We are given 11 crystals that contain cadmium and wish to find one whose minimum direct gap lies within 0.100 eV of 1.202 eV. The minimum direct gap is computed for a single candidate at a time, with G0W0@PBE in VASP. The crystal structures had been relaxed beforehand with PBEsol. Each candidate's mean atomic mass is available in advance, and the values are set out below.

\begin{tabular}{lr}
\hline
candidate & mean atomic mass (u) \\
\hline
ZnCdF4 (Cmmm) & 42.3 \\
Mg2CdHg3O6 (C2/m) & 71.6 \\
MgZn2CdO4 (Amm2) & 41.4 \\
MgZnCdS3 (P3m1) & 49.7 \\
CaZn2CdO4 (Amm2) & 43.4 \\
CdF2 (P3\_121) & 50.1 \\
ZnCd2Se3 (P3m1) & 87.9 \\
ZnCdSeS (Pmm2) & 72.2 \\
Zn3CdSeS3 (R3m) & 60.5 \\
ZnCdTeSe (Pmm2) & 96.1 \\
CdAs2O6 (P-31m) & 39.8 \\
\hline
\end{tabular}

Among crystals that contain cadmium, a higher mean atomic mass has mostly gone with a smaller minimum direct gap in earlier results, and this guides which candidate to try.

We begin with ZnCd2Se3, and its minimum direct gap is found to be 1.369 eV. Since the value is too high, we choose ZnCdTeSe, with a higher mean atomic mass of 96.1 u, and obtain 1.266 eV. So this is the crystal we were seeking, and no further candidates need be examined.